## Biaxial strain in the (0001) plane as a means of adjusting the in-plane stress of Sb4Se3 (R-3m)

We sought the biaxial strain in the (0001) plane at which the in-plane stress of Sb4Se3 (R-3m) reaches -1.808 GPa, within 0.200 GPa, using r2SCAN+D3(BJ) calculations in VASP 6.6.1. The accessible settings are restricted to -3, -1.5, +1.5 and +3 %.

The starting point was -3 %, which gave -2.412 GPa.

So far the result is too low. It is known that more stretching needs more tensile stress. The search therefore moves to -1.5 %. There the value is -1.178 GPa.

The search ends without a suitable setting. The neighbouring settings -3 % and -1.5 % bracket the target of -1.808 GPa. Both results lie outside the tolerance. The nearer result is -2.412 GPa, obtained at -3 %. Linear interpolation places the target at about -2.3 %.